## A target elastic constant C13 among crystals that contain barium

Which of 8 crystals that contain barium has an elastic constant C13 of 25 GPa? A deviation of up to 2 GPa is accepted. The elastic constant C13 is computed with SevenNet-l3i5 in SevenNet, for one crystal after another.

The following table lists the formation energy of each candidate. These values come from earlier calculations.

| candidate | structure | formation energy (eV/atom) |
|---|---|---|
| Ba3TiSn2O9 | P-3m1 | −2.492 |
| Ba3HfSn2O9 | P-3m1 | −2.599 |
| BaCeO2F2 | R3m | −3.512 |
| BaMg2Bi2 | P-3m1 | −0.612 |
| Ba3ZrSn2O9 | P-3m1 | −2.552 |
| BaSrTa2O6 | P4/mmm | −2.867 |
| BaSr2Ti3O9 | P-3m1 | −3.119 |
| BaFe2AsP | I4mm | −0.732 |

Among crystals that contain barium, a higher formation energy mostly goes with a lower elastic constant C13. The search uses this to choose the next candidate. The search begins with BaCeO2F2, which gives an elastic constant C13 of 58 GPa. The value exceeds the target. A crystal with a higher formation energy is chosen next: Ba3ZrSn2O9, at −2.552 eV/atom. It gives 88 GPa. The rule of thumb fails for Ba3ZrSn2O9, whose result moved away from the target. This shows that the formation energy does not explain everything. The search proceeds. Since the value is too high, the next crystal needs a higher formation energy. BaMg2Bi2 has a formation energy of −0.612 eV/atom. Its calculated value is 25 GPa. This crystal is the one that was looked for. The search ends here.